Screening crystals of space group Pmma by maximum zone-centre phonon frequency without LO shift

Among 9 crystals of space group Pmma, I looked for one with a maximum zone-centre phonon frequency without LO shift of 1025.8 cm⁻¹ to within 20.0 cm⁻¹, running PET-OMat-S in UPET on one candidate after the other. Earlier calculations give the mean nearest-neighbour distance for every candidate, listed below.

\begin{tabular}{lr}
\hline
candidate & mean nearest-neighbour distance (Å) \\
\hline
MnCo2Ni & 2.4710 \\
LiZnFe2As2 & 2.4270 \\
TaNbN2 & 2.2194 \\
RuWO5 & 1.9180 \\
ZrNbCu2 & 2.6180 \\
CrSeO6 & 1.6996 \\
Nb3V & 2.7281 \\
WMoN2 & 2.1824 \\
Fe3Co & 2.4594 \\
\hline
\end{tabular}

In earlier results for crystals of space group Pmma, the mean nearest-neighbour distance and the maximum zone-centre phonon frequency without LO shift mostly move in opposite directions. A larger mean nearest-neighbour distance therefore points to a lower maximum zone-centre phonon frequency without LO shift, and that guides the choice.

The search begins with LiZnFe2As2, which gives 383.2 cm⁻¹. The last result lies below the target. Going to a smaller mean nearest-neighbour distance, the choice is CrSeO6 with 1.6996 Å, giving 1015.2 cm⁻¹. With this result inside the tolerance, the search is complete after two runs.